Which of these 9 crystals that contain boron has a volume per atom of 14.8 Å³, within 0.4 Å³? The volume per atom is calculated for one candidate at a time with PBE in VASP.

The candidates and their known mean atomic mass are as follows.

```
candidate          mean atomic mass (u)
B4Sb3As (Pmm2)                    60.43
AuBCl (P-6m2)                     81.08
Tm3BF (Pmm2)                     107.32
HfBBr2 (P-3m1)                    87.28
B3I2 (Cmmm)                       57.25
BBi3 (Cu3Au type)                159.44
Al3BP4 (Pm-3m)                    26.96
Ti2BN3 (P-3m1)                    24.76
TbOsB (P6_3/mmc)                 119.99
```

Among crystals that contain boron, a higher mean atomic mass has mostly gone with a larger volume per atom in earlier results. That guides the choice here.

Candidate one is TbOsB, which gives 16.7 Å³. Since the result is too high, we turn to Tm3BF, which has a lower mean atomic mass (107.32 u). It gives 24.6 Å³. This time the mean atomic mass misled, and the result for Tm3BF moved away from the target. The search goes on. Since the result is too high, we turn to Al3BP4, which has a lower mean atomic mass (26.96 u). It gives 15.1 Å³. This crystal meets the target, and we stop.